Here is the question. At which pressure does the minimum direct gap of LaScO3 (P3m1) reach 5.44 eV, within 0.01 eV? We answer it with HSE06 calculations in VASP. The structures were relaxed beforehand. That was done with r2SCAN. The catch is that runs exist for 0, 2, 4 and 8 GPa and for nothing in between.

First try: 8 GPa. That gives 5.58 eV. With the extreme setting yielding an excessive value in the first run, the remaining candidates all lie on a single side. The subsequent calculation at 2 GPa returns 5.43 eV.

That is close enough to the target. The search took two runs. For exactly 5.44 eV, interpolation between the runs points to about 2.40 GPa.